**Controlling the volume per atom of VRuO4 (Cmmm) by strain along [001] under uniaxial stress**

The question is at which strain along [001] under uniaxial stress the volume per atom of VRuO4 (Cmmm) reaches 10.285 Å³, within 0.010 Å³. Calculations with PBE in VASP 6.6.1 answer it. Calculations are available only at -2.4, -1.2, 0, +1.2 and +2.4 %, so the answer must be chosen from these settings.

The search begins at 0 % with a value of 10.241 Å³. It is known that stretching a crystal usually gives it more volume. The present value is too low, so the search moves to +2.4 % and obtains 10.328 Å³. The last two points, joined by a straight line, meet the target at roughly +1.2 %. The closest available setting is +1.2 %, with a result of 10.287 Å³. With 10.287 Å³ at +1.2 %, the target of 10.285 Å³ is met after three runs.